We search among 8 crystals that contain fluorine for one with a band gap of 8.0 eV. A difference of 0.1 eV is allowed. Each candidate is calculated in turn with r2SCAN+SOC in the unnamed code. The mean atomic mass is already known for every candidate. The table lists it.

```
candidate         structure  mean atomic mass (u)
SnClF                  Pnma                  57.7
PbClF                P4/nmm                  87.2
BaFI                 P4/nmm                  94.4
CsCaF3     cubic perovskite                  46.0
HgF2               fluorite                  79.5
TlCdF3     cubic perovskite                  74.8
TlF                    Pbcm                 111.7
CsCdF3     cubic perovskite                  60.5
```

Among crystals that contain fluorine, a higher mean atomic mass mostly goes with a smaller band gap. Earlier results show this. It guides our choice.

1. The search begins with CsCdF3, which gives 4.1 eV.
2. Too low. We need a lower mean atomic mass, so we take CsCaF3 (46.0 u). It gives 8.0 eV.

With this crystal the search is complete.